Here the task is to pick, out of 10 crystals of space group R3, one whose band gap is 3.1 eV, within 0.1 eV. Each candidate is run separately with PBEsol in GPAW.

From earlier calculations, the mean nearest-neighbour distance of each candidate is already known:

| candidate | mean nearest-neighbour distance (Å) |
|---|---|
| In4AgAu3 | 2.8067 |
| HfZn2SnO6 | 2.0018 |
| Al2GaInO6 | 1.9387 |
| NaLiBi2O6 | 2.1103 |
| TiZnSb2S6 | 2.4091 |
| Ti3V3GaGe | 2.4918 |
| InAu4Bi | 2.8633 |
| GaIn3S6 | 2.4952 |
| Ag6AsPO6 | 1.9439 |
| MnCo3Sn3Pb | 2.5939 |

Going by earlier results for crystals of space group R3, those with a larger mean nearest-neighbour distance mostly have a smaller band gap. This guides which one to try. Starting with TiZnSb2S6, the result is 0.7 eV. The value falls short, so the choice falls on Al2GaInO6, which has a smaller mean nearest-neighbour distance of 1.9387 Å. It gives 3.1 eV. With that, the search is over, since this crystal meets the target within tolerance.